Which of 16 crystals of space group P3m1 has a longitudinal speed of sound of 5.480 km/s, within 0.300 km/s? I calculated the longitudinal speed of sound with PET-MAD-S 1.6 in UPET, one candidate at a time. Values of the mean nearest-neighbour distance from earlier calculations are available for all candidates. They are listed here.

| candidate | mean nearest-neighbour distance (Å) |
|---|---|
| Al2InBSb4 | 2.557 |
| AlGa2Sb3 | 2.661 |
| Al2In4As5P | 2.523 |
| Cd3HgTe2Se2 | 2.715 |
| HgPbBi2 | 2.940 |
| Al3Ga3AsN5 | 1.951 |
| Zr2MoCN2 | 2.212 |
| MgCdHgSe3 | 2.622 |
| Si4SnC5 | 1.902 |
| HfTaNb2N4 | 2.206 |
| Ga5In3P8 | 2.404 |
| Si4GeC5 | 1.895 |
| CdHgSeS | 2.595 |
| Si4GeC | 2.170 |
| AlCuAgIr | 2.572 |
| Ru2Mo2As3C | 2.401 |

I relied on a trend seen in earlier results for crystals of space group P3m1: where the mean nearest-neighbour distance is larger, the longitudinal speed of sound mostly falls.

For the first candidate, Si4SnC5, the longitudinal speed of sound is 9.674 km/s. The result lies above the target, so the next candidate was Ga5In3P8, with a larger mean nearest-neighbour distance of 2.404 Å. Its result is 5.399 km/s. This is the crystal sought, with a value that matches 5.480 km/s within the tolerance.